## AlP (zinc blende): setting strain normal to the plane by biaxial strain in the (001) plane

AlP (zinc blende): the biaxial strain in the (001) plane that gives a strain normal to the plane of -2.13 % within 0.20 % is sought. Each run uses GFN1-xTB in tblite. The grid of settings is fixed at -2, -1, +1 and +2 %, so every run has to use one of these.

Starting at +1 %: -0.98 %. As a crystal that is stretched in a plane usually gets thinner across it, a value that is too high calls for a step toward +2 %. That run gives -2.03 %. Close enough to the target of -2.13 %. Search finished.